Using PBE in GPAW, we calculate the formation energy of 9 crystals that contain titanium one at a time until we find one at −0.5646 eV/atom, within 0.0300 eV/atom. Previous calculations supply the volume per atom of each candidate. They are summarised in the following table.

```
candidate,volume per atom (Å³)
TiVC2 (Imma),9.584
Ti2Ge3SnO9 (P4/mmm),12.230
TiNi3Si3Ge (Pm),13.579
TiTaSiGe (Cm),16.053
TiS6N2 (Fdd2),31.711
TiTl2As2S6 (P-3),25.389
Ti3Mn (Cmmm),15.354
TiNbAl4 (F222),16.789
Ti3Ta3Al2C4 (P-3m1),13.107
```

Earlier results for crystals that contain titanium show that those with a larger volume per atom mostly have a higher formation energy. We use this to guide the choice of candidates.

A first run for Ti2Ge3SnO9 yields −1.6282 eV/atom. Too low. We therefore moved to a larger volume per atom and took TiTl2As2S6, with 25.389 Å³. It yields −0.5477 eV/atom. This crystal is the one we were looking for, so the search stops here.